The question: which of 16 crystals of three elements has a Debye temperature of 589.82 K, within 20.00 K? The Debye temperature is calculated with r2SCAN+rVV10 in VASP, one candidate at a time. Previous calculations already give one property for each candidate. That property is the mean nearest-neighbour distance. The table shows it.

```
candidate         structure  mean nearest-neighbour distance (Å)
In3AsP2                P3m1                                 2.56
KCdF3      cubic perovskite                                 2.37
GaTlSe2              I4/mcm                                 2.63
BaPbBi2              P4/mmm                                 3.59
ZrSnO4               P2_1/c                                 2.07
SrMnO3     cubic perovskite                                 2.05
Sn3Te2Se              P-3m1                                 3.09
Lu2MgAl             Heusler                                 3.10
Al3P2N                 P3m1                                 2.13
Ge3Te2Se               P3m1                                 2.76
Ga3P2N                 P3m1                                 2.15
Ga3As2P               I-4m2                                 2.41
GaIn3P4               P-43m                                 2.44
Ca3PN                 Pm-3m                                 2.54
KNbO3      cubic perovskite                                 2.16
KMnBi                P4/nmm                                 3.10
```

Earlier results on crystals of three elements help here. Where the mean nearest-neighbour distance is larger, the Debye temperature is mostly lower. The next candidate is chosen on this basis.

We start with Lu2MgAl. The result is 281.89 K. We are below the target. We pick a crystal with a smaller mean nearest-neighbour distance. That is KCdF3, with 2.37 Å, and it gives 318.19 K. The last result is too low. So the next candidate has a smaller mean nearest-neighbour distance: SrMnO3, at 2.05 Å. It gives 701.25 K. The linear estimate from the last two results is a mean nearest-neighbour distance of about 2.14 Å. Among the remaining candidates, Ga3P2N is nearest, with 2.15 Å. The result is 460.49 K. Linear estimate from the last two results: mean nearest-neighbour distance about 2.10 Å. Closest remaining candidate Al3P2N (2.13 Å) gives 598.76 K. This crystal is the one sought. The search took five runs.